# Memo: strain along [100] under uniaxial stress needed to reach a target uniaxial stress for Ga4SbAsP2 (Amm2)

Target: a uniaxial stress of 2.15 GPa for Ga4SbAsP2 (Amm2), within 0.20 GPa. The setting varied is strain along [100] under uniaxial stress, and the uniaxial stress is calculated with SevenNet-0 using SevenNet 0.13.0. Only the following settings can be checked: -3, -1.5, +1.5 and +3 %.

The first run, at +1.5 %, gives 1.04 GPa.

At this stage the value is too low. Given that more stretching needs more tensile stress, +3 % is the setting to try. It returns 2.05 GPa. Since this is within tolerance, the search ends after two runs.